To find the biaxial strain in the (10-10) plane at which SiC (P6_3mc) has a mean nearest-neighbour distance of 1.881 Å (within 0.001 Å), I ran PET-MAD-S 1.6 calculations in UPET 0.3.1. We can run the calculations at -1, -0.5, 0, +0.5 and +1 % and at no other setting.

I started at 0 %, which gives 1.886 Å. So far the value is too high. The next setting follows from the fact that stretching a crystal usually moves its atoms apart, which points to -1 %. Its result is 1.875 Å. A linear estimate from the last two points puts the target near -0.45 %. The closest setting that can be run is -0.5 %, and it gives 1.881 Å. With this result inside the tolerance, the search is complete after three runs.